Using MACE-MPA-0 in MACE 0.3.16, we searched among 11 crystals of space group F-43m for one whose mean nearest-neighbour distance is 2.23 Å, allowing a deviation of 0.03 Å, and calculated the candidates one by one.

The mean atomic mass of every candidate is already known and is listed in the table below.

```
candidate    mean atomic mass (u)
TiCrCo4                      55.9
LiGaIr4O8                    69.5
Li5SbO                       24.6
SrCaZrSnO6                   43.4
Ta4GaTe4Se4                 124.6
KSrNbPO6                     34.7
MnFeNi2                      57.0
TiAlIrRu                     92.0
LiInIr4O8                    72.8
Ti2CoSi                      45.7
InNi2Au                     107.3
```

Among crystals of space group F-43m, a higher mean atomic mass has generally gone together with a larger mean nearest-neighbour distance in earlier results, so the search was steered accordingly. Our starting point was Ta4GaTe4Se4, for which the calculation gave 2.58 Å. With the value above the target, we moved to TiAlIrRu, whose mean atomic mass of 92.0 u is lower, and found 2.64 Å. The result for TiAlIrRu moved away from the target, contrary to the rule of thumb, so the mean atomic mass is evidently not all that counts. We continued the search from there. With the value above the target, we moved to SrCaZrSnO6, whose mean atomic mass of 43.4 u is lower, and found 2.23 Å. The search therefore stopped with this crystal as the one being looked for.